It was to be determined at which thickness of a film with (110) faces the band gap of BeS (zinc blende) comes to 2.712 eV within 0.002 eV. Calculations were performed with the unnamed plane-wave code at the PBE level. The accessible settings are restricted to 5.2, 8.6, 12.1 and 15.5 Å, and no runs are possible at any other value.

The search was started at 12.1 Å. The result was 2.719 eV.

The first value lies above the target. To establish which way to proceed, a second run was carried out at 8.6 Å. The result was 2.713 eV. This lies within the tolerance, and the search is ended.